We look for an electron affinity of 4.182 eV, within 0.100 eV, among 11 single layers, calculating one candidate at a time with PW91 in GPAW 26.7.0.

Earlier calculations give the band gap of each candidate:

| candidate | band gap (eV) |
|---|---|
| GaP | 1.0 |
| Ge2TeS | 1.1 |
| HfTe2 | 0.0 |
| MgBr2 | 4.8 |
| GaSBr | 1.5 |
| BP | 0.9 |
| AlP | 2.3 |
| AlN | 2.9 |
| BiSBr | 1.7 |
| Mg3Br4Cl2 | 5.1 |
| WTe2 | 1.1 |

Earlier results for single layers show that those with a larger band gap mostly have a smaller electron affinity. We use this to guide the choice.

Candidate one is HfTe2, and its electron affinity is 4.783 eV.

Since the value is too high, the next candidate has a larger band gap: BP with 0.9 eV, giving 4.248 eV.

This is the crystal we were looking for.